Share of Si replaced by Sn needed for a chosen Debye temperature in SiGe (zinc blende)

We look for the share of Si replaced by Sn at which SiGe (zinc blende) has a Debye temperature of 294 K, within 7 K. The runs use r2SCAN in VASP. The available settings are 0, 25, 50, 75 and 100 %. No other settings can be run.

We start at 100 %. The result is 274 K. After a first run at the end of the range that came out too low, only one direction is left. 75 % gives 307 K. Neighbouring settings 75 % and 100 % bracket the target of 294 K. Neither result is close enough. The nearer one is 75 %, with 307 K. A straight line between them meets the target at about 85 %.